### GaCuW2O8 (P2): the strain along [001] under uniaxial stress needed for a target volume per atom

Target: a volume per atom of 10.64 Å³, within 0.01 Å³, for GaCuW2O8 (P2). Setting varied: strain along [001] under uniaxial stress. Method: PET-MAD-S 1.6 in UPET. The accessible settings are limited to -3.6, -2.4, -1.2 and 0 %.

Run one, at 0 %: 10.70 Å³.

So far the result is too high. Because stretching a crystal usually gives it more volume, the search moves to -2.4 %. The result there is 10.64 Å³. That result meets the target of 10.64 Å³ within the tolerance. The search stops after two runs.